This section describes a search among 11 crystals that contain phosphorus for one whose effective electron mass equals 0.407 mₑ, within 0.020 mₑ. Each candidate is calculated individually with mBJ in VASP 6.6.1. The geometries were taken from an earlier relaxation carried out with PBEsol.

The following table gives the band gap of each candidate, taken from previous calculations.

| candidate | structure | band gap (eV) |
|---|---|---|
| Al2AsP | P3m1 | 2.37 |
| Ga2InP3 | R3 | 1.94 |
| AlIn2P3 | Cm | 2.25 |
| BeGeAsP | I2_12_12_1 | 1.29 |
| Al2GaSb2P | P3m1 | 0.80 |
| In4SbP3 | P-43m | 0.81 |
| B8P7N | P3m1 | 1.48 |
| Ga3In3Sb3AsP2 | Pm | 0.45 |
| CsInP2S6 | Imm2 | 1.52 |
| Al4As3P | Amm2 | 2.04 |
| In4SbAs2P | P-42m | 0.46 |

Among crystals that contain phosphorus, a larger band gap has mostly been found together with a larger effective electron mass in earlier results, and the search is directed accordingly.

For In4SbP3, the first crystal considered, the calculation gives 0.095 mₑ. The value lies below the target. The search therefore moves to CsInP2S6, whose band gap of 1.52 eV is larger, and obtains 0.997 mₑ. A linear estimate from the two most recent results puts the target near a band gap of 1.06 eV. The nearest remaining candidate is BeGeAsP (1.29 eV), which yields 0.394 mₑ. The value agrees with the target of 0.407 mₑ within the tolerance, so this crystal is the one being looked for.